Finding a crystal with a given band gap among crystals that contain antimony

The task: find one of 12 crystals that contain antimony whose band gap is 0.21 eV, within 0.03 eV. We calculate candidates one by one with r2SCAN in the unnamed plane-wave code. All structures are first relaxed with LDA. Only then do we compute the values.

We already know the mean atomic mass for each candidate:

| candidate | mean atomic mass (u) |
|---|---|
| CdAuSb (P4/nmm) | 143.7 |
| Ni3Sn2Sb2 (C2/m) | 93.9 |
| AlGa4In3Sb8 (R3m) | 101.5 |
| Al3Ga4InSb8 (R3m) | 90.5 |
| AlGa2InSb4 (Pm) | 96.0 |
| GaAlSb2 (R3m) | 85.1 |
| Ga2BSbP2 (P1) | 55.7 |
| AgAuSb (P4/nmm) | 142.2 |
| CuAuSb (P4/nmm) | 127.4 |
| NbSbO4 (Cmmm) | 46.4 |
| Ga4B2Sb5P (P1) | 78.4 |
| Al2InBSb4 (R3m) | 83.3 |

Among crystals that contain antimony, a higher mean atomic mass mostly goes with a smaller band gap, as earlier results show. This guides our next pick.

The search begins with CdAuSb, at a band gap of 0.00 eV.

The value falls short. We choose CuAuSb, whose mean atomic mass of 127.4 u is lower. The calculation yields 0.00 eV.

We need a higher value, so we move to a lower mean atomic mass. AlGa4In3Sb8 has 101.5 u and gives 0.20 eV.

This crystal meets the target. No further calculation is needed.